Objective: identify which of 9 films with (010) faces has an electron affinity of 4.35 eV, within 0.05 eV. The electron affinity is calculated with LDA in CP2K, one candidate at a time. Before these calculations, all structures had been relaxed with PBE.

For each candidate, band gap is already available from earlier calculations:

| candidate | crystal structure | film | band gap (eV) |
|---|---|---|---|
| ScGaN2(010) | Pmmn | 6.7 Å | 1.547 |
| Al4As3P(010) | Cm | 10.0 Å | 0.846 |
| AlGa5As6(010) | Cm | 18.3 Å | 0.668 |
| LaInCu2O4(010) | C2/m | 9.1 Å | 1.145 |
| Si3Ge5C2(010) | Cm | 3.7 Å | 0.681 |
| SiGe(010) | Cm | 6.0 Å, H-capped | 1.456 |
| LaBO3(010) | P2_1/m | 7.7 Å | 3.623 |
| CuAsS(010) | Pnma | 5.7 Å | 0.875 |
| AlIn2Cu3O6(010) | C2/m | 9.6 Å | 0.230 |

Within films with (010) faces, earlier results link a larger band gap to a smaller electron affinity in most cases. The selection relies on this.

1. The search starts with SiGe(010), which gives 3.13 eV.
2. To raise the value, a crystal with a smaller band gap is taken: AlIn2Cu3O6(010), at 0.230 eV. Its result is 4.42 eV.
3. From a straight line through the two latest results, the target corresponds to a band gap of about 0.297 eV. The next candidate is AlGa5As6(010), at 0.668 eV, with a result of 4.36 eV.

This crystal is the one sought. The search is complete.